Search for a given density of states near the Fermi level among crystals that contain platinum

The question was which of 12 crystals that contain platinum had a density of states near the Fermi level of 1.279 states/eV per atom, within 0.040 states/eV per atom. The density of states near the Fermi level was calculated for one candidate at a time with PBEsol in VASP 6.6.1. Values of volume per atom from earlier calculations were available for all candidates and are given below.

<table>
<tr><th>candidate</th><th>volume per atom (Å³)</th></tr>
<tr><td>TaPt3 (Pmmn)</td><td>15.4</td></tr>
<tr><td>AlNi2PtIr4 (R-3m)</td><td>13.3</td></tr>
<tr><td>Fe5Pt2 (C2/m)</td><td>12.7</td></tr>
<tr><td>Al4CoPtRu2 (Cmmm)</td><td>13.0</td></tr>
<tr><td>MnCo2Ni2Pt3 (P4mm)</td><td>12.4</td></tr>
<tr><td>AgPt (NiAs type)</td><td>15.6</td></tr>
<tr><td>PtPb4 (P4/nbm)</td><td>26.7</td></tr>
<tr><td>Al3NiPtRh (P3m1)</td><td>13.2</td></tr>
<tr><td>Al2PtRh (C2/m)</td><td>14.2</td></tr>
<tr><td>AlCd3Pt3As (Pmm2)</td><td>17.0</td></tr>
<tr><td>MgAuPt4 (P-6)</td><td>15.4</td></tr>
<tr><td>CoPt3Si2Ge2 (Pm)</td><td>14.6</td></tr>
</table>

Earlier results for crystals that contain platinum showed that those with a larger volume per atom mostly had a lower density of states near the Fermi level, and this guided the choice of candidates. For the first candidate, Al4CoPtRu2, the result was 0.393 states/eV per atom. The result was too low, so a crystal with a smaller volume per atom was taken next: MnCo2Ni2Pt3, whose volume per atom is 12.4 Å³. It gave 1.423 states/eV per atom. The value lay above the target, so Fe5Pt2, with a larger volume per atom (12.7 Å³), followed. It gave 0.997 states/eV per atom. The search stopped at this point. Its guiding rule, applied to the results obtained so far, pointed to a volume per atom between 12.4 Å³ and 12.7 Å³. No untried candidate had a volume per atom in that interval. The nearest value found was 1.423 states/eV per atom, for MnCo2Ni2Pt3.